Here we search for the share of Be replaced by Ru that gives TiBe (CsCl type) a heat capacity at 300 K of 21.2 J/(K·mol of atoms), within 0.1 J/(K·mol of atoms), using PBEsol in VASP 6.6.1. Keep in mind that runs can be done at 25, 50, 75 and 100 % and nowhere in between.

A first run at 75 % gives 22.6 J/(K·mol of atoms).
We are too high, and a single run says nothing about the direction. So we also run at 100 %, which gives 23.1 J/(K·mol of atoms).
A linear estimate from the last two runs points to about 5 %, so we run at 25 %, the closest setting, and get 21.2 J/(K·mol of atoms).
The result is within the tolerance, so no more runs are needed. The search took three runs.